**Setting the mean nearest-neighbour distance of Ba2SrO3 (Cmcm) by variation of pressure**

For Ba2SrO3 (Cmcm), the pressure is varied until the mean nearest-neighbour distance comes to 2.6008 Å within 0.0030 Å. Method: PET-OMat-S, program: UPET 0.3.1. Runs are possible only at the following settings: 0, 1.5, 3, 4.5 and 6 GPa.

Starting at 0 GPa, a value of 2.6608 Å is found. The value so far is too high. Since pressure usually brings the atoms closer together, the next setting was taken on the side this indicates: 3 GPa, which gave 2.6289 Å.

By a straight line through the two latest results, the target lies at about 5.6 GPa. The run at 6 GPa, nearest to it, gives 2.6018 Å. The value is within the tolerance, and the search was stopped here, after three runs.